The aim of this part is to find the biaxial strain in the (100) plane at which the density of Bi2SeO2 (I4/mmm) reaches 9.22 g/cm³, to within 0.02 g/cm³, using PET-OMat-S calculations in UPET. Only the settings 0, +1, +2 and +3 % were available for the runs.

The search begins at +1 %, where the result is 9.10 g/cm³. Physics gives a clear hint here: stretching a crystal usually lowers its density. With the value too low, the next setting to try was 0 %, and it produced 9.22 g/cm³. That is within the tolerance, so this run concluded the search.